For Mg2Zn3O5 (Imm2), we seek the share of Zn replaced by Cd at which the lattice parameter b equals 16.1845 Å within 0.0500 Å, using PBEsol calculations in Quantum ESPRESSO 7.5. For reference, the available settings are 0, 33.3, 66.7 and 100 %, and no others.

The search starts at 66.7 %, with a result of 16.8346 Å. Since the result is too high and the direction is not yet known, the next run is at 100 %. It yields 17.1961 Å. From the last two runs, a linear estimate gives roughly 7 %. The next run is at 0 %, the nearest available setting, with a result of 16.1564 Å. That is close enough to the target of 16.1845 Å, and the search stops here.